Adjusting share of Si replaced by Bi to reach a specified distance to the site's neighbours in Ti2NiPtSi4 (Pm)

Target: a distance to the site's neighbours of 2.771 Å (tolerance 0.040 Å) for Ti2NiPtSi4 (Pm), to be reached by adjusting the share of Si replaced by Bi. Method PBE, code VASP 6.6.1. The choice of setting is restricted to 0, 6.25, 12.5 and 25 %.

The first run, at 12.5 %, gives 2.870 Å. The value is too high, and a single point gives no direction. A second run at 25 % gives 2.943 Å. Wrong direction. The next run, at 0 %, lies on the opposite side and yields 2.653 Å. The target is bracketed by 0 % and 12.5 %. Running at 6.25 %, in between, gives 2.845 Å. Result: no setting within tolerance. Best available is 6.25 % at 2.845 Å. The target of 2.771 Å falls between 0 % and 6.25 %, and a linear fit between them gives about 3.8 %.

All runs described above are listed below in the order in which they were made.

```
share replaced (%)  mean distance to neighbours (Å)
12.5                                          2.870
25                                            2.943
0                                             2.653
6.25                                          2.845
```